The aim is to find, among 8 crystals that contain germanium, one with a basal-plane lattice thermal conductivity at 300 K of 37 W/(m K), to within 3 W/(m K). Candidates are calculated one after another with PBEsol, using GPAW. For each candidate, the Debye temperature is already available from earlier work. The table lists them.

```
candidate,structure,elastic Debye temperature (K)
Si2Ge,I4_1/amd,494
Si4GeSn,I-4m2,428
GePbC2,P-4m2,444
Si7Ge,P-4m2,565
Si2Ge,I-4m2,493
GeSe2,I-42d,170
GeC,wurtzite,729
ZrGeC2,P3m1,434
```

Among crystals that contain germanium, a higher Debye temperature has mostly gone with a higher basal-plane lattice thermal conductivity at 300 K in earlier results. The search uses this to pick candidates. The search begins with GeSe2, whose basal-plane lattice thermal conductivity at 300 K is 2 W/(m K). That is below the target, so the next candidate has a higher Debye temperature: Si4GeSn, at 428 K. It gives 39 W/(m K). This crystal is the one that was looked for, so the search stops here.